Calculations with SCAN in VASP were made for one candidate after another, to find among 11 films with (010) faces that contain oxygen one with an electron affinity of 6.273 eV within 0.100 eV. Before these calculations, all structures had been relaxed using PBEsol. Earlier calculations had already given the band gap of every candidate. These values were as follows.

```
candidate,crystal structure,film,band gap (eV)
TiO2(010),P2_1/c,4.9 Å,3.3
CdPbO2(010),P2_1/m,8.0 Å,2.4
GeSnO4(010),P2_1/c,9.3 Å,2.2
Ta2O5(010),Cmmm,6.5 Å,2.3
HfSiO4(010),Cmmm,13.0 Å,2.0
SiGeSn2O8(010),Cmm2,9.6 Å,1.1
HfO2(010),P2_1/c,5.2 Å,2.4
KIO3(010),P2_1/m,9.6 Å,3.7
CdGeSnO4(010),–,"10 Å, Ge at the surface",1.8
PbSO3(010),P2_1/m,10.6 Å,3.4
ZrHfO4(010),Pc,10.1 Å,3.9
```

The choice of candidates followed earlier results for films with (010) faces that contain oxygen, in which a larger band gap mostly came with a smaller electron affinity. The search started with Ta2O5(010), for which the result was 3.601 eV. A result that low called for a smaller band gap. The next candidate, SiGeSn2O8(010), with a band gap of 1.1 eV, gave 6.369 eV. This crystal met the tolerance, and the search stopped after two runs.